This search looks for the share of Mg replaced by Sn that brings the mean nearest-neighbour distance of MgZnSeS (P3m1) to 2.46 Å. A deviation of up to 0.01 Å is accepted. All runs use PBE in GPAW 26.7.0. Calculations could be carried out at 0, 33.3, 66.7 and 100 % and at no other settings.

The first run, at 33.3 %, gives 2.48 Å.

The value is too high. A single run cannot show the trend, so we also run at 66.7 %. That gives 2.50 Å.

The change made things worse. We therefore go to the other side, at 0 %. It gives 2.45 Å.

This is close enough to the target value of 2.46 Å. The search therefore ends.